Which of 15 films that contain gallium has an electron affinity of 4.208 eV, within 0.060 eV? To find out, we calculate the electron affinity of one candidate after another with r2SCAN in GPAW 26.7.0. The crystal structures used here had been relaxed beforehand with PBEsol. Earlier calculations provide the band gap for every candidate, as summarised below.

```
candidate,crystal structure,film,band gap (eV)
BaLiGaP2(100),I-4m2,7.9 Å,0.1
Al2GaP3(100),I-4m2,3.9 Å,2.5
LiGaSeS(100),Pmn2_1,9.7 Å,2.4
GaP(110),zinc blende,15.4 Å,1.4
Al2GaAs2P(11-20),P3m1,5.9 Å,0.6
GaInP2(11-20),P3m1,6.0 Å,1.3
AlGa3As2P2(010),Cm,9.8 Å,1.1
AlGa2As3(010),Imm2,6.0 Å,0.5
AlGa2As2P(010),Imm2,5.9 Å,0.6
AlGaPN(11-20),P3m1,6.9 Å,2.0
Al2GaAs3(010),Imm2,12.1 Å,1.3
GaInSbP(11-20),P3m1,6.3 Å,0.9
NaLiGa2Te4(100),I-4,16.9 Å,1.8
Ga5Sb2P3(110),–,"10 Å, Sb at the surface",0.1
GaIn4P5(100),Imm2,4.1 Å,2.0
```

In earlier results for films that contain gallium, crystals with a larger band gap were mostly found to have a smaller electron affinity. This is taken into account when selecting the next candidate.

We start with GaInP2(11-20), which gives 4.422 eV.

This is too high, so a crystal with a larger band gap is next: NaLiGa2Te4(100), whose band gap is 1.8 eV. It gives 3.778 eV.

Following a straight line through the last two results, the target should lie near a band gap of 1.5 eV. The closest remaining candidate, GaP(110) at 1.4 eV, gives 4.212 eV.

This crystal is the one sought, and the search ends with three runs in total.